We determine the pressure at which the lattice parameter c of ZnSiN2 (Pna2_1) reaches 4.9585 Å, within 0.0070 Å, using PET-OMat-S calculations in UPET. Calculations are available only at 0, 5, 10, 15 and 20 GPa.

The calculation at 0 GPa, the starting point, gives 5.0694 Å. The value so far is too high. Since pressure usually shortens the lattice parameters, the next run used 5 GPa, which gave 5.0278 Å.

From the last two runs, a linear estimate puts the target at about 13.3 GPa. The closest available setting is 15 GPa, which gives 4.9602 Å. The target of 4.9585 Å is thus met within the tolerance, and the search stops here.